This memo records a search for the strain along [0001] under uniaxial stress at which In2SeS (R3m) reaches a uniaxial stress of −0.51 GPa, give or take 0.05 GPa. All runs use PBE+D3(BJ) in VASP. Runs are available only at -1.5, -0.75, +0.75 and +1.5 %.

The first run, at −0.75 %, gives −0.24 GPa. It is known that more stretching needs more tensile stress. The value I have is too high, so I stepped to −1.5 % on the appropriate side and obtained −0.50 GPa. This is close enough to the target of −0.51 GPa, and the search ends after two runs.